**Dependence of the density of states near the Fermi level of TaSe2 (CdI2 type) on the biaxial strain in the (0001) plane**

The aim is to find the biaxial strain in the (0001) plane at which the density of states near the Fermi level of TaSe2 (CdI2 type) reaches 0.488 states/eV per atom, within 0.004 states/eV per atom. Calculations with PBEsol in FLEUR are used to answer this. The atomic positions and cell shapes were optimized in advance with another method, rev-vdW-DF2. Calculations are available only at the settings -2, -1, 0, +1 and +2 %.

The search begins at +2 %, where the result is 0.566 states/eV per atom. First run: extreme setting, value too high. Only the settings on one side remain, so 0 % comes next. Result: 0.507 states/eV per atom. A linear estimate from the last two results places the target near -0.6 %. The closest setting that can be used is -1 %, and it yields 0.490 states/eV per atom. This meets the target of 0.488 states/eV per atom within the tolerance, and the search concludes after three runs.